**Picking one of the crystals that contain zinc by its cohesive energy**

Among 12 crystals that contain zinc, we look for a cohesive energy of 3.4 eV/atom. Anything within 0.1 eV/atom will do. The cohesive energy comes from RPA@HF calculations in VASP 6.6.1, done for one candidate after another. Before these calculations, each structure was relaxed with HSE06. Each candidate's mean atomic mass is known in advance. The table gives it:

```
candidate        mean atomic mass (u)
ZnO (wurtzite)                     41
ZnInPTe (R3m)                      85
ZnCN2 (R-3m)                       26
MgZnS2 (P3m1)                      38
ZnAlAsSe (R3m)                     62
ZnGeP2 (P-4m2)                     50
MgZnO2 (P3m1)                      30
ZnInAsTe (R3m)                     96
ZnS (wurtzite)                     49
MgZnC2N4 (P2/m)                    21
ZnAlSbSe (R3m)                     73
ZnSiP2 (P-4m2)                     39
```

We can use a trend seen in crystals that contain zinc. Those with a higher mean atomic mass mostly have a lower cohesive energy.

1. We start with ZnInAsTe. The result is 2.4 eV/atom.
2. With the result below the target, the search moved to ZnAlAsSe, whose mean atomic mass is lower at 62 u, and obtained 3.1 eV/atom.
3. From a straight line through the last two results, we expect the target near a mean atomic mass of 47 u. Among those left, ZnS is nearest, with 49 u. There we get 2.9 eV/atom.
4. The value for ZnS went the wrong way. A rule of thumb is only a tendency. Clearly the mean atomic mass is not the whole story. We keep searching. To bring the value up, the next candidate has a lower mean atomic mass: MgZnO2 (30 u). The result is 4.1 eV/atom.
5. Fit a straight line to the last two points. The target falls at a mean atomic mass of roughly 41 u. We pick ZnO (41 u), the nearest one left. We get 3.4 eV/atom.

We have found the crystal we were looking for. The search is over.